## Identification of a crystal with a given electron affinity from among films that contain gallium

Among 12 films that contain gallium, one is sought whose electron affinity equals 4.06 eV within 0.03 eV. The candidates are calculated one after the other with WC in GPAW. The geometries used here come from a relaxation carried out beforehand with r2SCAN. Earlier calculations give the following values of band gap for the candidates.

| candidate | crystal structure | film | band gap (eV) |
|---|---|---|---|
| GaInP2(11-20) | P3m1 | 10.0 Å | 1.38 |
| GaTlSe2(100) | I4/mcm | 4.0 Å | 0.84 |
| GaCuS2(110) | I-42d | 7.5 Å | 1.46 |
| GaAs(110) | zinc blende | 6.0 Å | 0.25 |
| Ga5As2P3(100) | C2 | 17.5 Å | 1.05 |
| GaSb(10-10) | wurtzite | 14.9 Å | 0.42 |
| Ga2InAs2P(100) | Imm2 | 8.1 Å | 1.15 |
| GaIn2SbAs2(010) | Imm2 | 12.9 Å | 0.49 |
| Ga5Sb3As2(100) | Imm2 | 6.3 Å | 0.21 |
| GaInAsN(11-20) | P3m1 | 5.6 Å | 0.46 |
| GaIn2P3(010) | Imm2 | 12.1 Å | 1.10 |
| Ga2AsN(11-20) | R3m | 7.2 Å | 0.58 |

The choice is guided by earlier results for films that contain gallium: where the band gap is larger, the electron affinity mostly takes a smaller value.

Starting with GaInAsN(11-20), the calculated electron affinity is 4.70 eV. As the value exceeds the target, the next candidate should have a larger band gap. This is Ga2InAs2P(100), at 1.15 eV, which gives 3.98 eV. A straight line through the last two results puts the target at a band gap of about 1.07 eV. Of the crystals left, Ga5As2P3(100) comes nearest, with 1.05 eV. It gives 3.71 eV. The result for Ga5As2P3(100) moved away from the target, contrary to the rule of thumb. The band gap is therefore not all that determines the result. The search continues. As the value falls short of the target, the next candidate should have a smaller band gap. This is GaIn2SbAs2(010), at 0.49 eV, which gives 4.07 eV. This lies within the tolerance, and the crystal is accordingly the one sought.